I searched 11 crystals of three elements for a minimum direct gap of 0.939 eV, allowing 0.090 eV. The calculations were made with r2SCAN+rVV10 in VASP, one candidate after another. The calculations used crystal structures that had previously been relaxed with rev-vdW-DF2. Below is the mean atomic mass of every candidate, which did not need to be calculated:

```json
[
  {"candidate": "W2SeS3", "structure": "Cm", "mean atomic mass (u)": 90.5},
  {"candidate": "ZnPbO2", "structure": "R-3m", "mean atomic mass (u)": 76.1},
  {"candidate": "Al3B5N8", "structure": "Pmm2", "mean atomic mass (u)": 15.4},
  {"candidate": "MgSiO3", "structure": "R3m", "mean atomic mass (u)": 20.1},
  {"candidate": "Sc2SnTe4", "structure": "I-4m2", "mean atomic mass (u)": 102.7},
  {"candidate": "WSnO5", "structure": "Pmc2_1", "mean atomic mass (u)": 54.6},
  {"candidate": "BSbN2", "structure": "P-3m1", "mean atomic mass (u)": 40.1},
  {"candidate": "AlBiO3", "structure": "P4mm", "mean atomic mass (u)": 56.8},
  {"candidate": "WMoTe4", "structure": "Cc", "mean atomic mass (u)": 131.7},
  {"candidate": "WSeS", "structure": "P6_3mc", "mean atomic mass (u)": 98.3},
  {"candidate": "GeBi4Te7", "structure": "P-3m1", "mean atomic mass (u)": 150.1}
]
```

The search was guided by a trend seen in earlier results for crystals of three elements, namely that a higher mean atomic mass mostly comes with a smaller minimum direct gap. The first candidate was WSeS, for which the minimum direct gap came out as 1.794 eV. As the value was too high, I moved to WMoTe4, whose mean atomic mass of 131.7 u is higher. It gave 0.996 eV. The search can stop here, as this crystal matches the target value, 0.939 eV.